## Search among crystals of four elements for a specified effective electron mass

For a set of 9 crystals of four elements, a candidate with an effective electron mass of 0.223 mₑ, within 0.010 mₑ, was sought. The calculations were performed with VASP and r2SCAN+D3(BJ), one candidate at a time. The atomic positions and cell parameters had been optimized with r2SCAN before these calculations were performed.

For each candidate, the minimum direct gap obtained in earlier calculations is summarized in the table below.

| candidate | structure | minimum direct gap (eV) |
|---|---|---|
| Cd4TeSe2S | Pmm2 | 0.828 |
| Ga3In2As4P | R3m | 0.386 |
| InCdS2Br | C2/m | 1.887 |
| Cd5Te2SeS2 | R3m | 0.435 |
| Mg3HgSe2S2 | Pmm2 | 1.838 |
| Mg2GeSnO6 | Cc | 2.856 |
| Al2Ga2InAs5 | Cm | 1.277 |
| MgSnAsP | I2_12_12_1 | 1.358 |
| MgZn2CdO4 | Pm | 1.194 |

For crystals of four elements, earlier results indicate that the effective electron mass is mostly larger when the minimum direct gap is larger. This relation was applied in selecting the candidates.

A value of 0.081 mₑ was obtained for the first candidate, Al2Ga2InAs5. This result is too low, so a crystal with a larger minimum direct gap was chosen next: Mg3HgSe2S2, whose minimum direct gap is 1.838 eV. It gave 0.229 mₑ. This crystal is therefore the one that was sought, and the search was ended.